The thickness of a film with (010) faces at which Cu3Pt (C2/m) reaches the wanted mean nearest-neighbour distance

We looked for the thickness of a film with (010) faces that brings the mean nearest-neighbour distance of Cu3Pt (C2/m) to 2.506 Å, with a tolerance of 0.002 Å, using MEAM in LAMMPS 22 Jul 2025. Our choice was restricted to the settings we could actually run, which were 4.1, 5.4, 6.8 and 8.1 Å.

We started at 8.1 Å and got 2.509 Å. The value from the first run, at the extreme setting, was too high. With only one direction left to go, we moved on to 5.4 Å. This run gave 2.480 Å. The target lies between the results at 5.4 Å and 8.1 Å, so we tried 6.8 Å, which lies between them. It gives 2.505 Å. We stopped here, since this result is within the tolerance. In total the search took three runs.